Picking a crystal by mean nearest-neighbour distance among crystals of space group P6_3/mmc that contain silicon

Using UPET 0.3.1 with PET-MAD-S 1.6, candidates from 15 crystals of space group P6_3/mmc that contain silicon are calculated one by one until the mean nearest-neighbour distance matches 2.37 Å within 0.02 Å. The mean atomic mass of each candidate is already known and is listed below:

| candidate | mean atomic mass (u) |
|---|---|
| Si | 28.1 |
| LaCuSi | 76.8 |
| SiO2 | 20.0 |
| Ti4SiC3 | 31.9 |
| IrSiGe | 97.6 |
| ZrBeSi | 42.8 |
| Co3Si | 51.2 |
| HfTiSi | 84.8 |
| Ti2SiN | 34.5 |
| Nb4SiC3 | 54.5 |
| CdCuSi | 68.0 |
| MgHfSi | 77.0 |
| NaCuSi | 38.2 |
| Pd2Si | 80.3 |
| AgSiPb | 114.4 |

The choice is guided by earlier results for crystals of space group P6_3/mmc that contain silicon, where a larger mean nearest-neighbour distance is mostly found together with a higher mean atomic mass. Starting with Ti4SiC3, the result is 2.19 Å. That is too low, so the next candidate should have a higher mean atomic mass: Co3Si, with 51.2 u. It gives 2.41 Å. The last two results, joined by a straight line, point to a mean atomic mass of about 47.7 u. Of those left, ZrBeSi with 42.8 u is nearest. It yields 2.37 Å. This crystal matches the target of 2.37 Å within the tolerance, so it is the one we were looking for.